Tuning the band gap of WMoSe2S2 (Pm) by biaxial strain in the (001) plane

Target: band gap of WMoSe2S2 (Pm) at 1.046 eV ± 0.020 eV. Variable: biaxial strain in the (001) plane. Method GFN1-xTB, program tblite. Runs are available only at -1, 0, +1 and +2 %.

At +1 %: 0.863 eV. Low by more than the tolerance. Second point at −1 %: 1.178 eV. Estimate by straight line: −0.2 %. Next run at 0 %: 1.041 eV. The result is close enough to 1.046 eV. Search ends.